Problem: find the pressure for which the calculated density of TaO2F (P4_2/mmc) lies within 0.01 g/cm³ of 6.28 g/cm³. Method: PBE, in SIESTA. Only the following settings are available for runs: 0, 1.5, 3, 4.5 and 6 GPa.

A first calculation at 1.5 GPa yields 6.34 g/cm³. At this stage the value is too high. Physics helps with the next step: pressure raises the density. We therefore choose 0 GPa, which gives 6.29 g/cm³. This result is close enough to the target of 6.28 g/cm³, and we stop here after two runs.